## Finding a target mean nearest-neighbour distance among crystals that contain aluminium

Among 13 crystals that contain aluminium, I searched for one with a mean nearest-neighbour distance within 0.03 Å of 2.62 Å, calculating the candidates one at a time with r2SCAN in VASP. The mean atomic mass of each candidate is already known and is listed below.

| candidate | structure | mean atomic mass (u) |
|---|---|---|
| Al3Ga2InN6 | Cm | 34.94 |
| Ti2Al3Cu | Cm | 40.04 |
| ScAlCu2O4 | C2/m | 32.88 |
| ScAlO3 | R-3 | 23.99 |
| AlGa3In2P6 | Cm | 54.30 |
| Al2Ga3InN6 | Cm | 38.50 |
| AlNi | P2_13 | 42.84 |
| TiNb2Al9 | C2/m | 39.71 |
| Nb3Al3C5 | P6_3/mmc | 38.16 |
| Hf4Al3 | P6/mmm | 113.56 |
| AlIn2As2P | I-4m2 | 72.91 |
| La2Al4Cu3Ag3 | Amm2 | 75.00 |
| AlB3As3N | P3m1 | 37.27 |

For crystals that contain aluminium, earlier results indicate that a higher mean atomic mass mostly goes with a larger mean nearest-neighbour distance, and I chose the candidates with this in mind.

I started with AlNi, which gives 2.39 Å.

The result lies below the target, so the next candidate was AlGa3In2P6, with a higher mean atomic mass of 54.30 u. Its result is 2.40 Å.

Too low, so I looked for a higher mean atomic mass and took AlIn2As2P (72.91 u). The result is 2.52 Å.

That is too low, so I turned next to a crystal with a higher mean atomic mass: La2Al4Cu3Ag3, whose mean atomic mass is 75.00 u. It gives 2.70 Å.

Outcome of the search: no crystal found. Judging from the results and the rule I followed, the mean atomic mass of the wanted crystal should lie between 72.91 u and 75.00 u, yet no remaining candidate has a value there. Closest result: La2Al4Cu3Ag3, 2.70 Å.